**Screening sheets that contain sulfur for a target electron affinity**

Among 13 sheets that contain sulfur, one with an electron affinity of 4.84 eV, within 0.06 eV, is sought. Calculations with LDA in SIESTA are run one candidate at a time. All structures come from an earlier relaxation with PBE+D3(BJ).

We start from known values of the band gap. Earlier calculations give them for all candidates, as listed below.

| candidate | form | band gap (eV) |
|---|---|---|
| Mo2SeS3 | single layer | 1.7 |
| Mo3Se2S4 | single layer | 1.7 |
| ZrHf4S10 | single layer | 1.0 |
| ZrSnSe3S | single layer | 0.7 |
| InS | 3 layers | 1.0 |
| ZrS2 | 2 layers | 0.9 |
| ZrHfSeS5 | single layer | 0.8 |
| Al2SeS | parallel, Se over S | 1.7 |
| NbSeSBr2 | 2 layers | 1.3 |
| SnS2 | 2 layers | 1.3 |
| W5Se4S6 | single layer | 1.8 |
| Pd3P2S8 | 3 layers | 1.4 |
| Pt3Se4S2 | 2 layers | 0.4 |

Earlier results for sheets that contain sulfur show a trend. Those with a larger band gap mostly have a smaller electron affinity. We use this to guide the choice.

1. The first candidate is ZrHfSeS5. Its electron affinity comes out at 5.07 eV.
2. The result is above the target. The next choice is ZrHf4S10, with a larger band gap of 1.0 eV. It gives 5.42 eV.
3. Against the rule of thumb, ZrHf4S10 gives a value further from the target. The band gap does not tell the whole story. We continue. Since the value is too high, we move to a larger band gap. The candidate is Pd3P2S8 (1.4 eV), which gives 4.80 eV.

This is the crystal we were looking for. No more candidates are needed.